# On the strain along [110] under uniaxial stress required for a chosen volume per atom in SiC (zinc blende)

This study identifies, by calculation, the strain along [110] under uniaxial stress required for the volume per atom of SiC (zinc blende) to equal 10.01 Å³ within 0.01 Å³. All runs use revPBE+D3(BJ) as implemented in VASP. Runs are available exclusively at -2, -1, 0, +1 and +2 %, and no intermediate settings were examined.

An initial run at 0 % yields 10.15 Å³. The result to date is too high. It is established that stretching a crystal usually gives it more volume, so the search continues with -1 %, for which a value of 10.08 Å³ is obtained.

The last two runs, joined by a straight line, indicate a setting of about -2.0 %. The nearest available choice is -2 %, returning 10.01 Å³. The target of 10.01 Å³ is reached at -2 %, where the value is 10.01 Å³. In total, three runs were needed.

A chronological summary of all runs discussed above is provided in the table that follows.

```
strain (%)  volume per atom (Å³)
0                          10.15
-1                         10.08
-2                         10.01
```